## Locating the strain along [001] under uniaxial stress that gives ZrHfO4 (I4_1/a) a chosen density

Calculations with PBEsol, run in VASP 6.6.1, are used to find the strain along [001] under uniaxial stress at which ZrHfO4 (I4_1/a) has a density of 8.291 g/cm³ to within 0.020 g/cm³. No settings other than -2.4, -1.2, 0, +1.2 and +2.4 % are available for calculation.

The search starts at 0 %, which gives 8.439 g/cm³.
Because stretching a crystal usually lowers its density, a value that is too high points towards +1.2 %. That setting yields 8.360 g/cm³.
Drawing a straight line through the last two results gives about +2.2 %, so the next run is at +2.4 %, the nearest setting. It gives 8.282 g/cm³.
That meets the target of 8.291 g/cm³ within the tolerance, and the search stops after three runs.